The search is for a crystal among 8 crystals that contain niobium whose density is 8.15 g/cm³ within 0.10 g/cm³. Calculations with PBE+D3(BJ) in VASP 6.6.1 are done for one candidate at a time.

Values of mean atomic mass are known in advance for all candidates and are shown below.

```json
[
  {"candidate": "Nb2W2TeSeS6 (Pm)", "mean atomic mass (u)": 79.4},
  {"candidate": "NbMo3S8 (Pmm2)", "mean atomic mass (u)": 53.1},
  {"candidate": "NbReS4 (P-6m2)", "mean atomic mass (u)": 67.9},
  {"candidate": "Nb3MoSe3S5 (Pm)", "mean atomic mass (u)": 64.3},
  {"candidate": "Nb2TeS3 (P3m1)", "mean atomic mass (u)": 68.3},
  {"candidate": "NbWSe4 (Cm)", "mean atomic mass (u)": 98.8},
  {"candidate": "HfNbS4 (P-3m1)", "mean atomic mass (u)": 66.6},
  {"candidate": "NbW3Te6Se2 (Pm)", "mean atomic mass (u)": 130.7}
]
```

Earlier results for crystals that contain niobium indicate that those with a higher mean atomic mass mostly have a higher density, and the choice was guided by this.

NbMo3S8 was calculated first and gives 5.04 g/cm³. To bring the result up, NbW3Te6Se2 was tried, having a higher mean atomic mass of 130.7 u. It gives 9.17 g/cm³. To bring the result down, Nb2W2TeSeS6 was tried, having a lower mean atomic mass of 79.4 u. It gives 6.86 g/cm³. From a straight line through the two most recent results, a mean atomic mass of about 108.0 u is expected to meet the target. NbWSe4, with 98.8 u, is nearest among those left and yields 8.11 g/cm³. With the target of 8.15 g/cm³ matched within tolerance, the search ends at this crystal after four runs.